# Crystals that contain oxygen: selecting by density

Which of these 12 crystals that contain oxygen has a density of 4.32 g/cm³, within 0.10 g/cm³? Each candidate is calculated in turn, with PET-OMat-S in UPET. For each candidate the mean atomic mass is available in advance:

| candidate | structure | mean atomic mass (u) |
|---|---|---|
| LaAl2SbO6 | R3 | 41 |
| La2ScAlO6 | R-3 | 45 |
| Sr2TiMoO6 | I4/m | 42 |
| Sr2HfSnO6 | Fm-3m | 57 |
| SrCaCrReO6 | F-43m | 46 |
| MgZnCr2O8 | P2 | 27 |
| Na4IrO4 | I4/m | 39 |
| Sr2MgNb2PbO9 | P-3m1 | 49 |
| Gd2MoSiO8 | I-4 | 47 |
| BiO2 | P4_2/mnm | 80 |
| ZrHfTi2O8 | Pm | 41 |
| SiO2 | R32 | 20 |

For crystals that contain oxygen, a higher mean atomic mass mostly goes with a higher density. We use this to pick the next candidate. Start with Gd2MoSiO8. Result: 6.38 g/cm³. The result is above the target. So the next pick is MgZnCr2O8, with a lower mean atomic mass of 27 u. It gives 4.28 g/cm³. The result is within the tolerance. The search ends with this crystal.